Screening crystals that contain aluminium by band gap

We have 13 crystals that contain aluminium. We want one whose band gap is 3.19 eV, give or take 0.20 eV. Candidates are calculated one by one with revPBE in Quantum ESPRESSO 7.5. The structures were relaxed beforehand with PBE.

The table below gives the known mean atomic mass of each candidate.

| candidate | mean atomic mass (u) |
|---|---|
| Al3GaB2N6 (P3m1) | 21 |
| Al2GaN3 (Cm) | 28 |
| LuAl2GaO6 (R3) | 39 |
| AlBSbAs (R3m) | 59 |
| AlCoNi (half-Heusler) | 48 |
| Y3Al3NiPd2 (P-6) | 69 |
| AlFe2B2 (Cmmm) | 32 |
| LaYAl2O6 (I-42m) | 38 |
| Al3BN4 (Pm) | 18 |
| ScAlN2 (R-3m) | 25 |
| Ga3AlN4 (Pm) | 37 |
| Al4GaInN6 (Cm) | 31 |
| Al3NiRu2 (P-3m1) | 57 |

For crystals that contain aluminium, earlier results link mean atomic mass and band gap. Where the mean atomic mass is higher, the band gap is mostly smaller. That steers the search.

AlFe2B2 comes first. Its band gap is 0.00 eV.

This is below the target. Next comes Al3BN4, whose mean atomic mass is lower: 18 u. It gives 4.23 eV.

A straight line through the last two results puts the target at a mean atomic mass of about 21 u. Of the candidates left, Al3GaB2N6 comes nearest, at 21 u, and it gave 3.64 eV.

This is above the target. Next comes Al2GaN3, whose mean atomic mass is higher: 28 u. It gives 3.26 eV.

That is the crystal we wanted. It took four runs.